For ZnS (zinc blende), the share of S replaced by Se is sought at which the maximum zone-centre vibration frequency amounts to 288.6 cm⁻¹, with a tolerance of 5.0 cm⁻¹. Calculations with PBEsol in VASP serve to find it. The settings open to calculation are restricted to 0, 25, 50, 75 and 100 %.

The starting point is 25 %, for which 310.2 cm⁻¹ is found.

This value is too high. Since a single run does not show in which direction to proceed, a second run is made at 0 %. It gives 323.2 cm⁻¹.

A linear estimate from the last two runs places the target at about 67 %. The run is therefore made at 75 %, the nearest available setting, and yields 286.8 cm⁻¹.

This is within the tolerance, and the search ends.